Using VASP 6.6.1 with SCAN, we calculate the band gap of 13 crystals that contain aluminium one at a time, until one reaches 1.284 eV within 0.200 eV. We take the crystal structures as relaxed earlier with PBE.

We already know the mean atomic mass of each crystal, and the table gives these values.

```
candidate   structure  mean atomic mass (u)
AlFe3Mo3Ge         Pm                 69.37
TaAl2Ni         I-4m2                 73.40
AlGaMo6          Pm-3                 84.05
TiAl           P4/mmm                 37.42
Al4SbAsP2        Pmm2                 45.82
Al2In4AsP5         Pm                 61.92
Y2Sc3AlN6          Cm                 35.31
AlCo2Cu2       I4/mmm                 54.39
LaAlO3         I4/mcm                 42.78
Al4SbAs3        P-43m                 56.81
LiAlS2            R3m                 24.51
Li2Al2Se3S         Pm                 42.10
LuYAl2O6          R32                 41.38
```

Among crystals that contain aluminium, a higher mean atomic mass has mostly gone together with a smaller band gap in earlier results. This helps us decide which candidate to try next. We start the search with LaAlO3 and obtain 4.054 eV. This is too high, so we turn to a crystal with a higher mean atomic mass: AlFe3Mo3Ge, whose mean atomic mass is 69.37 u. It gives 0.000 eV. A linear estimate gives a mean atomic mass of about 60.95 u. Among the remaining candidates, Al2In4AsP5 comes closest at 61.92 u. It gives 1.159 eV. This crystal is the one we were looking for, so the search ends here.